A search among crystals of space group P3m1 that contain nitrogen for a specified band gap

This brief records a search among 11 crystals of space group P3m1 that contain nitrogen for a band gap of 1.54 eV (tolerance 0.09 eV). Each candidate is calculated in turn with VASP 6.6.1 at the HSE06 level. All calculations start from geometries previously relaxed with LDA.

For all candidates, the mean atomic mass is available in advance, as follows.

| candidate | mean atomic mass (u) |
|---|---|
| InAlN2 | 42.45 |
| Al3Ga5Sb3As2N3 | 61.67 |
| GaBiN2 | 76.68 |
| YScAlN3 | 33.81 |
| Al3Ga5Sb5N3 | 67.52 |
| Al2PN | 24.74 |
| Al3Ga5As5N3 | 52.89 |
| YScInN3 | 48.45 |
| ScGaN2 | 35.67 |
| Ga5InN6 | 45.62 |
| YScGaN3 | 40.93 |

The selection is guided by a trend seen in earlier results for crystals of space group P3m1 that contain nitrogen: those with a higher mean atomic mass tend to have a smaller band gap.

The search starts with Al3Ga5Sb5N3, and the result is 0.00 eV.

The value lies below the target. Moving to a lower mean atomic mass, the next choice is YScInN3 (mean atomic mass: 48.45 u), with the result 2.24 eV.

Drawing a straight line through the last two points gives a mean atomic mass of approximately 54.41 u. Among the candidates not yet calculated, Al3Ga5As5N3 (52.89 u) is nearest, and it gives 0.00 eV.

For the target of 1.54 eV, the mean atomic mass should lie between 48.45 u and 52.89 u, according to the results obtained and the rule applied throughout the search. No untried candidate falls within that window, and the search therefore ends here without a result. The closest value, 2.24 eV, was found for YScInN3.